## Finding the biaxial strain in the (0001) plane at which Fe2Co2Ni (R3m) reaches a target net spin moment per atom

The net spin moment per atom of Fe2Co2Ni (R3m) depends on the biaxial strain in the (0001) plane. Using PBE in VASP, we search for the setting that brings it to 1.781 μB, within 0.008 μB. Each run must use one of the following settings: -4.5, -3, -1.5 and 0 %.

The run at 0 % serves as a starting point and gives 1.798 μB.
An initial value above the target, obtained at the limit of the range, left settings on only one side to try. Next was −1.5 %: 1.778 μB.
Since this is within the tolerance, the search is complete.
By interpolation, the setting giving exactly 1.781 μB is about −1.28 %.